### Thickness of a film with (010) faces needed for a target ionisation energy in MgZnO2 (Pmc2_1)

Target: an ionisation energy of 5.072 eV for MgZnO2 (Pmc2_1), within 0.004 eV. Setting varied: thickness of a film with (010) faces. Method: optB88-vdW in SIESTA 5.4.2. The crystal structures were relaxed with r2SCAN before these calculations. The data set covers 5.6, 11.2, 16.8 and 22.4 Å and no other settings.

Run 1 is at 16.8 Å. The result is 5.061 eV. The result is below the target. A second run at 22.4 Å shows the direction. It gives 5.060 eV. The last step led away from the target. We turn back and run at 11.2 Å. This gives 5.071 eV. This is within the tolerance. The search ends here.